### Data for crystals of space group R-3c that contain oxygen: locating a given band gap

Which of 13 crystals of space group R-3c that contain oxygen has a band gap of 4.24 eV, within 0.20 eV? To answer this, the band gap is calculated for one candidate at a time with rSCAN in VASP. The geometries were taken from an earlier relaxation with PBEsol. The search is guided by the mean atomic mass, known for all candidates and given below.

\begin{tabular}{lr}
\hline
candidate & mean atomic mass (u) \\
\hline
ZnCO3 & 25 \\
LaGaO3 & 51 \\
Al2O3 & 20 \\
LiBiO3 & 53 \\
CaCO3 & 20 \\
Sc2O3 & 28 \\
KBe2BO3F2 & 17 \\
NaNO3 & 17 \\
Bi2O3 & 93 \\
Cr2O3 & 30 \\
Y2O3 & 45 \\
Ga2O3 & 37 \\
V2O3 & 30 \\
\hline
\end{tabular}

In earlier results for crystals of space group R-3c that contain oxygen, a smaller band gap was mostly found where the mean atomic mass was higher. This relation, limited to crystals of space group R-3c that contain oxygen, is used to select candidates. The search starts with Cr2O3, which gives 2.46 eV. The result is below the target, which points to a crystal with a lower mean atomic mass. KBe2BO3F2, whose mean atomic mass is 17 u, gives 6.84 eV. Joining the last two results by a straight line gives a mean atomic mass of about 25 u for the target. ZnCO3, with 25 u, is the closest of those remaining and gives 4.32 eV. This crystal matches the target within the tolerance and is the one sought.